## Finding a crystal with a wanted surface energy among films that contain zinc

Which of these 12 films that contain zinc reaches a surface energy of 1.30 J/m², to within 0.03 J/m²? To find out, we run SevenNet-l3i5+D3(BJ) calculations in SevenNet 0.13.0, one crystal after another.

Here is the mean nearest-neighbour distance for each candidate, as found in earlier calculations.

| candidate | crystal structure | film | mean nearest-neighbour distance (Å) |
|---|---|---|---|
| ZnCd3Te4(010) | Cm | 11.3 Å | 2.726 |
| MgZn2O3(010) | Imm2 | 19.6 Å | 1.959 |
| ZnCdTe2(11-20) | R3m | 8.9 Å | 2.663 |
| Zn4Se3S(11-20) | R3m | 9.8 Å | 2.377 |
| ScZnInO4(11-20) | R3m | 3.4 Å | 1.974 |
| NaZnP(100) | P4/nmm | 12.0 Å | 2.587 |
| Zn3CdO4(11-20) | P3m1 | 5.0 Å | 1.952 |
| Mg2ZnHgSe4(010) | Cm | 10.5 Å | 2.506 |
| Zn2CdO3(010) | Imm2 | 15.0 Å | 1.995 |
| MgZn3O4(010) | Cm | 8.1 Å | 1.940 |
| ZnO(10-10) | wurtzite | 11.4 Å | 1.940 |
| ZnTe(10-10) | P6_3mc | 12.4 Å | 2.582 |

Earlier results for films that contain zinc show that those with a larger mean nearest-neighbour distance mostly have a lower surface energy. This guides which candidate to try next.

1. First up is Zn3CdO4(11-20). The calculation gives a surface energy of 1.04 J/m².
2. That is too low, so we move to a crystal with a smaller mean nearest-neighbour distance: MgZn3O4(010), at 1.940 Å. It gives 1.32 J/m².

This crystal meets the target within the tolerance. The search took two runs in total.